**Progress on adjusting pressure to bring the lattice parameter c of Al3Cu2Ir (Fmm2) to a target value**

Using revPBE in SIESTA, we search for the pressure that brings the lattice parameter c of Al3Cu2Ir (Fmm2) to 8.598 Å, accepting any result within 0.020 Å. The calculations can be done at 0, 1.5, 3 and 6 GPa and at no other settings.

A first run at 0 GPa yields 8.714 Å. Our current value was too high. Physics helps here: pressure usually shortens the lattice parameters. That fixes the side of the next setting, 1.5 GPa, and the run there gave 8.677 Å. The last two runs define a straight line that crosses the target at about 4.7 GPa. At 6 GPa, the closest setting we can use, the result is 8.559 Å. Since the results at 1.5 GPa and 6 GPa bracket the target, we chose 3 GPa, which lies between them, and obtained 8.635 Å. The target of 8.598 Å lies between the results for 3 GPa and 6 GPa, which are neighbouring settings, but neither result falls within the tolerance. The closest is 3 GPa, at 8.635 Å. A straight line between the two results reaches the target at about 4.5 GPa.